**Search among crystals of space group R-3m for a target density**

Search over 16 crystals of space group R-3m for a density of 5.340 g/cm³, within 0.300 g/cm³. Method: PBE. Program: Quantum ESPRESSO. One candidate per run. Known mean atomic mass for each candidate:

```
candidate   mean atomic mass (u)
TaMoC2                        75
ZrTi3N4                       36
YInN2                         58
NaInO2                        42
K2ZrB2O6                      26
Sc8AlGaN10                    30
Zr4WC5                        61
Zn2Au3                       144
NaAgCl2                       50
ZrHfC2                        73
Pb4Te3Se                     161
ZrNbC2                        52
HgPb                         204
Cs2BrCl                       95
In                           115
NaScSe2                       56
```

Among crystals of space group R-3m, those with a higher mean atomic mass mostly have a higher density. The search uses this. Zr4WC5 is calculated first. It gives 8.137 g/cm³. That is too high. So the next candidate has a lower mean atomic mass: K2ZrB2O6, with 26 u. It gives 3.240 g/cm³. By a straight line through the two latest results, the target lies near a mean atomic mass of 41 u. NaInO2 is closest among the rest, at 42 u, and gives 5.463 g/cm³. That matches 5.340 g/cm³. Search done after three runs.